Finding the share of Al replaced by Sc at which Al3GaO6 (R3) reaches a target mean nearest-neighbour distance

Here the share of Al replaced by Sc is varied until the mean nearest-neighbour distance of Al3GaO6 (R3) comes to 1.89 Å, allowing 0.01 Å either way. Each run is a MACE-MPA-0 calculation in MACE. Runs can be set up at 0, 33.3, 66.7 and 100 %, but not at any setting other than these.

Starting at 66.7 %, the calculation gives 1.95 Å.

Since the result is too high and a single run cannot tell the direction, I checked 33.3 % as well. The result there is 1.93 Å.

The direction was right, but the step was too short. At 0 % the result is 1.88 Å.

That counts as a match for the target, and the search is finished after three runs.